Which biaxial strain in the (001) plane brings the volume per atom of MgZn2Sn3O6 (Pm) to 14.94 Å³, within 0.01 Å³? MACE-MPA-0+D3(BJ) calculations in MACE 0.3.16 are made at several settings to find out. Runs are available only at -1.5, -1, -0.5 and 0 %.

The first run, at -1 %, gives 15.02 Å³. It is known that stretching a crystal usually gives it more volume. The value so far being too high, -1.5 % was chosen next and gave 14.94 Å³. This meets the target of 14.94 Å³ within the tolerance, and the search stops after two runs.